The goal is a crystal with a band gap of 2.72 eV. A deviation of up to 0.05 eV is accepted. There are 17 crystals of space group Cm that contain phosphorus to choose from. We calculate them one by one with PBE0@PBE in GPAW. The crystal structures had been relaxed with PBE before these calculations. The known mean atomic mass of the candidates is as follows.

```
candidate     mean atomic mass (u)
Al2Ga2P3N                    37.54
AlGa4SbP4                    55.15
GaAlP2                       39.66
Al2AsP                       39.96
Al4SbAsP2                    45.82
GaInP2                       61.62
Al3Ga2SbP4                   46.60
Al2In3As4P                   72.91
Al4AsP3                      34.47
Al2Ga2As2PN                  48.53
Al5GaAs3P3                   43.53
Al2Ga3InP6                   46.98
Ga3InP4                      55.99
AlIn2As2P                    72.91
Al3GaIn2P6                   47.18
Al2GaP3                      36.10
Al4Ga4As5PN2                 51.28
```

Earlier results for crystals of space group Cm that contain phosphorus show that those with a higher mean atomic mass mostly have a smaller band gap. This guides the choice of candidate.

Ga3InP4 is calculated first. It gives 2.33 eV. Too low. The next candidate should have a lower mean atomic mass. Al2Ga3InP6, at 46.98 u, gives 2.72 eV. This meets the target of 2.72 eV, so the search ends here.